Out of 12 crystals of space group P2_1/c, the goal is one with a band gap of 3.128 eV, within 0.200 eV. Candidates are calculated one after another with LAK in VASP 6.6.1. Before these calculations, the structures had been relaxed with a different method, r2SCAN. The table below gives the known mean atomic mass of each candidate.

```
candidate  mean atomic mass (u)
WO2                       71.95
NbAlO4                    30.65
Ba2TaBiO6                 76.06
Sr2TaInO6                 56.70
NaHSeO4                   23.85
HfZn2SiO6                 43.33
Sr2TaBiO6                 66.12
Ca2TaBiO6                 56.61
TaAsO                     90.62
ZrSe2                     83.06
HfO2                      70.16
LiBO2                     12.44
```

What helps in picking candidates is that, for crystals of space group P2_1/c, earlier results mostly pair a higher mean atomic mass with a smaller band gap. I started with NaHSeO4, which gives 4.454 eV. To bring the value down, the next candidate needs a higher mean atomic mass. That is HfZn2SiO6, with 43.33 u, which gives 4.286 eV. Too high. A higher mean atomic mass should help, so Ca2TaBiO6 is next, with a mean atomic mass of 56.61 u, and it gives 0.455 eV. Here is where things stand after three runs: no match. The rule we searched by, together with what the runs gave, puts the mean atomic mass of the wanted crystal somewhere from 43.33 u to 56.61 u. None of the remaining untried candidates sits in that range. Of everything computed, HfZn2SiO6 came nearest, with 4.286 eV.